Screening crystals of space group R3m for a target bulk modulus

Here the question is which of 15 crystals of space group R3m reaches a bulk modulus of 77.5 GPa, give or take 7.0 GPa. The bulk modulus is computed for one candidate at a time, with PBEsol in the unnamed plane-wave code.

The mean nearest-neighbour distance of each candidate is known from earlier calculations and is listed in the table below.

```
candidate   mean nearest-neighbour distance (Å)
ZnAlPSe                                   2.364
MnInAsSe                                  2.536
Cd2SbCl                                   2.745
In4SbAs2P                                 2.627
TaSiC2                                    1.955
Zn5Te4Se                                  2.568
Al2GaIn2N5                                1.948
TiNbC                                     2.119
NbWC                                      2.128
ZnInAsTe                                  2.528
AlCdBiTe                                  2.723
Al5Sb3P2                                  2.486
Cd3HgSe3S                                 2.576
Cu3AsSeS3                                 2.269
TaGeC2                                    2.020
```

Earlier results for crystals of space group R3m show that those with a larger mean nearest-neighbour distance mostly have a lower bulk modulus, and we use this to guide the choice.

1. The first candidate is In4SbAs2P, and its bulk modulus comes out as 53.5 GPa.
2. The result is too low. Going to a smaller mean nearest-neighbour distance leads us to MnInAsSe (mean nearest-neighbour distance 2.536 Å), with a result of 53.5 GPa.
3. The value is too low. Al5Sb3P2, whose mean nearest-neighbour distance is smaller at 2.486 Å, comes next and gives 62.7 GPa.
4. A linear estimate from the last two results places the target near a mean nearest-neighbour distance of 2.406 Å. The nearest remaining candidate is ZnAlPSe (2.364 Å), which yields 75.7 GPa.

With this result inside the tolerance, the search stops here, after four runs.